The aim is a product of resistivity and mean free path of 15.211 ×10⁻¹⁶ Ω m² for Li3Ga2 (R-3m), within 0.003 ×10⁻¹⁶ Ω m². The shear strain between [0001] and [11-20] required is searched for with PBEsol in the unnamed code. No settings other than 0, +1.8, +3.6 and +5.4 % were considered in the runs.

The search is started at 0 %, which gives 15.306 ×10⁻¹⁶ Ω m².

The first run was made at the extreme setting and gave a value that is too high, so only settings on one side remain. The next run, at +3.6 %, gives 15.211 ×10⁻¹⁶ Ω m².

With this, the tolerance is satisfied. In total, two runs were made.